Screening films that contain gallium for a target ionisation energy

Our question: which of 9 films that contain gallium has an ionisation energy of 5.705 eV, within 0.050 eV? We calculate the ionisation energy for one candidate at a time, with PBE+D3 in SIESTA. The structures used here were not relaxed with the same method. They had been relaxed with PBE first.

We already know the band gap of every candidate from earlier calculations. Here they are.

| candidate | crystal structure | film | band gap (eV) |
|---|---|---|---|
| Al2GaP3(100) | I-4m2 | 3.9 Å | 2.246 |
| GaP(110) | zinc blende | 7.8 Å | 1.294 |
| GaInAsP(11-20) | P3m1 | 8.3 Å | 1.523 |
| Na2LiGaAs2(110) | Cmce | 13.9 Å | 0.714 |
| AlGa4P5(100) | I-4 | 13.1 Å | 1.231 |
| InGaZnO4(11-20) | R3m | 6.7 Å | 1.565 |
| AlGa3S6(010) | Cm | 3.7 Å | 1.384 |
| GaAlN2(010) | Cm | 4.8 Å | 1.578 |
| AlGaInAs3(010) | Cm | 6.2 Å | 0.496 |

We can use a trend seen in films that contain gallium. Those with a larger band gap mostly have a higher ionisation energy.

Candidate one is Na2LiGaAs2(110), with a result of 3.886 eV. With the result below the target, the search moved to Al2GaP3(100), whose band gap is larger at 2.246 eV, and obtained 5.720 eV. That is our crystal. In total we made two runs.